**Search among films with (110) faces for a target ionisation energy**

Which of 13 films with (110) faces has an ionisation energy of 6.0 eV, within 0.1 eV? The ionisation energy is calculated with PBEsol in Quantum ESPRESSO, one candidate at a time. Mean nearest-neighbour distance for each candidate, from earlier calculations:

| candidate | crystal structure | film | mean nearest-neighbour distance (Å) |
|---|---|---|---|
| Y2Si2O7(110) | C2/m | 16.1 Å | 1.740 |
| ZnS(110) | zinc blende | 5.7 Å | 2.267 |
| CaSe(110) | rock salt | 10.5 Å | 2.870 |
| Zn3SO2(110) | Cmc2_1 | 5.1 Å | 1.966 |
| HgTe(110) | zinc blende | 9.2 Å | 2.761 |
| InAs(110) | zinc blende | 12.9 Å | 2.622 |
| YNbO4(110) | C2/c | 9.5 Å | 1.943 |
| SnPbTe2(110) | P4/mmm | 9.6 Å | 3.084 |
| SiGeO4(110) | I4_1md | 8.6 Å | 1.768 |
| Cs2InAgF6(110) | Fm-3m | 6.4 Å | 2.271 |
| NaI(110) | rock salt | 11.3 Å | 3.129 |
| CdS(110) | zinc blende | 12.4 Å | 2.484 |
| Ba2AgSb(110) | Heusler | 11.6 Å | 3.436 |

Past results for films with (110) faces: where the mean nearest-neighbour distance is larger, the ionisation energy is mostly lower. Choosing candidates on that basis.

Began with HgTe(110) and got 4.9 eV. Result below target. Next candidate Cs2InAgF6(110), whose mean nearest-neighbour distance of 2.271 Å is smaller. It gives 6.3 eV. From a linear estimate the target should lie at a mean nearest-neighbour distance of about 2.376 Å. The nearest candidate still untried is CdS(110), at 2.484 Å, which gives 6.0 eV. This crystal meets the target of 6.0 eV. Search ended after three runs.